At what pressure does SiGe2 (Imm2) reach a lattice parameter c of 5.553 Å, within 0.009 Å? Calculations with PBE in GPAW can answer that, as follows. Of all the settings one might want, only 0, 2, 4 and 8 GPa can actually be computed.

At 0 GPa the result is 5.653 Å.

Here it helps to recall that pressure usually shortens the lattice parameters. The value is currently too high, so the next run uses 4 GPa and gives 5.558 Å. That is within tolerance of the target, so the search stops here.